Adjusting the biaxial strain in the (001) plane to set the band gap of InCu7O4 (C2/m)

We determine, through calculations with revTPSS in VASP, the biaxial strain in the (001) plane at which the band gap of InCu7O4 (C2/m) equals 0.27 eV within 0.01 eV. The crystal structures used here had been relaxed beforehand with a different method, r2SCAN. Because the runs could be performed only at -3, -2, -1 and 0 %, the search for the wanted value is restricted to these settings.

We begin at 0 %, which yields 0.32 eV.

With the first run at a limit of the range and its value too high, the search could move in one direction only. It turned next to -1 %, and the result was 0.27 eV. This meets the target of 0.27 eV within the tolerance, and the search stops.